The aim is a band gap of 1.30 eV (within 0.05 eV) among 10 crystals of four elements. PBE+D3(BJ) calculations in CP2K treat one candidate at a time. Crystal structures were relaxed beforehand with PBEsol. For every candidate, mean atomic mass is known in advance:

| candidate | mean atomic mass (u) |
|---|---|
| Cs4MgAs2Cl12 (R-3m) | 59.5 |
| InBAsN (R3m) | 53.6 |
| AlGa3In2N6 (P31m) | 45.8 |
| ZnCdSn2O4 (Pmm2) | 59.9 |
| InCuSeS (R3m) | 72.3 |
| Ba6NaLiN2 (P-6m2) | 88.2 |
| Al2CuAgSe4 (I-4) | 67.7 |
| SrAg4CS (P-6m2) | 80.5 |
| AlGaIn2Sb4 (P3m1) | 101.7 |
| AlIn5As2P4 (Cm) | 72.9 |

Within crystals of four elements, previous results link a higher mean atomic mass mostly to a smaller band gap. The next candidate is chosen with this in mind.

The calculation for InCuSeS comes first and returns 0.00 eV. Since the value is too low, InBAsN is tried next, having a lower mean atomic mass of 53.6 u. It yields 0.00 eV. Next is AlGa3In2N6, whose mean atomic mass of 45.8 u is lower. Its result is 1.30 eV. Matching the target of 1.30 eV, this crystal is the one sought, found after three runs.